Among 9 crystals of space group I4/mmm, which one has a maximum zone-centre phonon frequency without LO shift of 598.36 cm⁻¹, to within 20.00 cm⁻¹? Each candidate is calculated in turn with AM05, using VASP 6.6.1. For each candidate the volume per atom is known from earlier work, and the values are shown below.

```
candidate  volume per atom (Å³)
ThNi2Ge2                 16.418
InAu2                    18.692
WSi2                     13.276
NbNi2Si2                 12.640
TaNi2Si2                 12.534
Ca2SiO4                  10.569
Sr2SiO4                  11.989
Bi2SeO2                  18.285
K2MgH4                   15.724
```

Earlier results for crystals of space group I4/mmm show that those with a larger volume per atom mostly have a lower maximum zone-centre phonon frequency without LO shift, and we use this to guide the choice. The search begins with ThNi2Ge2, for which the result is 260.93 cm⁻¹. To bring the value up, we pick a crystal with a smaller volume per atom: WSi2, at 13.276 Å³. This gives 457.01 cm⁻¹. From a straight line through the two most recent results, we need a volume per atom of about 11.011 Å³. Ca2SiO4, with 10.569 Å³, is the closest of the remaining candidates and gives 737.65 cm⁻¹. A straight line through the last two results puts the target at a volume per atom of about 11.913 Å³. Of the remaining candidates, Sr2SiO4 comes nearest (11.989 Å³), and it gives 606.50 cm⁻¹. That matches the target of 598.36 cm⁻¹ within the tolerance, and the search is complete after four runs.